## Screening crystals of space group R3m for a target elastic constant C11

Among 10 crystals of space group R3m, a crystal is sought whose elastic constant C11 equals 70.71 GPa to within 2.00 GPa. Candidates are calculated one after the other with Stillinger-Weber in LAMMPS. For each candidate, the volume per atom has been obtained in earlier calculations. These values are as follows.

\begin{tabular}{lr}
\hline
candidate & volume per atom (Å³) \\
\hline
Zn4CdSeS4 & 21.387 \\
Zn4CdS5 & 20.725 \\
ZnSe & 22.774 \\
Hg7Se2S5 & 25.938 \\
Cd4Hg4TeSe4S3 & 27.496 \\
Zn5Te2SeS2 & 23.933 \\
Zn2Cd3Te5 & 31.573 \\
Cd3Hg2Se3S2 & 26.646 \\
ZnHg6Te6Se & 31.899 \\
Hg5TeSe2S2 & 27.813 \\
\hline
\end{tabular}

Earlier results for crystals of space group R3m show that those with a larger volume per atom mostly have a lower elastic constant C11. This guides the choice of candidates.

The first candidate is ZnSe, whose elastic constant C11 comes out as 100.46 GPa.

This is too high, so a crystal with a larger volume per atom is taken next: Cd3Hg2Se3S2, whose volume per atom is 26.646 Å³. It gives 98.75 GPa.

With the value too high, ZnHg6Te6Se is chosen next for its larger volume per atom of 31.899 Å³. Its result is 69.70 GPa.

This identifies the crystal sought, after three runs.